## Biaxial strain in the (001) plane as a handle on the volume per atom of Mg2ZnCdO4 (Pm)

Here's the question: at which biaxial strain in the (001) plane does the volume per atom of Mg2ZnCdO4 (Pm) reach 12.787 Å³, to within 0.010 Å³? We answer it with PBEsol calculations in VASP. The runs available to us cover -0.8, 0, +0.8 and +1.6 %, and nothing in between.

Starting with 0 %, the result is 12.877 Å³. Here is the reasoning. The value is too high, and stretching a crystal usually gives it more volume. Following that, we pick −0.8 % and get 12.784 Å³.

So we are within the tolerance of the target and can stop here. An interpolation between the runs gives about −0.774 % as the setting for exactly 12.787 Å³.